Which pressure gives Na2O (antifluorite) a Poisson's ratio of 0.275, within 0.003, is the question here, and calculations with PBEsol in Quantum ESPRESSO settle it. Only the settings 0, 2.5, 5 and 7.5 GPa enter the calculations, so the answer must come from among them.

The first run, at 0 GPa, gives 0.232. With the first run at the edge of the range and its value too low, every remaining candidate lies on one side. The search turns to 5 GPa and obtains 0.274. With this result inside the tolerance, the search concludes.